Our task concerns Cu3Se2 (P-42_1m). We look for the biaxial strain in the (001) plane at which its density of states near the Fermi level is 0.827 states/eV per atom, within 0.004 states/eV per atom. The calculations use r2SCAN and run in VASP 6.6.1. Only the following settings can be chosen for a run: -3.6, -2.4, -1.2 and 0 %.

Our starting point is 0 %. There the calculation gives 0.843 states/eV per atom. The first run sat at one end of the range of settings, and its result came out too high. That leaves settings on one side only. The next run, at −2.4 %, gives 0.799 states/eV per atom.

The last two runs define a straight line. That line hits the target near −0.9 %. We run at −1.2 %, the nearest setting, and obtain 0.830 states/eV per atom. The result is close enough to the target of 0.827 states/eV per atom. We can stop the search now.